Which biaxial strain in the (001) plane gives BaCu3O4 (Cmmm) the mean nearest-neighbour distance we want?

I want the mean nearest-neighbour distance of BaCu3O4 (Cmmm) to come to 2.011 Å, within 0.001 Å, and I search for the biaxial strain in the (001) plane that achieves this with LDA calculations in VASP. Runs are available at 0, +1, +2 and +3 % and at no other setting.

I begin with 0 %, which yields 2.000 Å. The current result is too low. I use the fact that stretching a crystal usually moves its atoms apart to choose the side, and run +1 %. The result is 2.011 Å. The result lies within the tolerance, so I am done after two runs.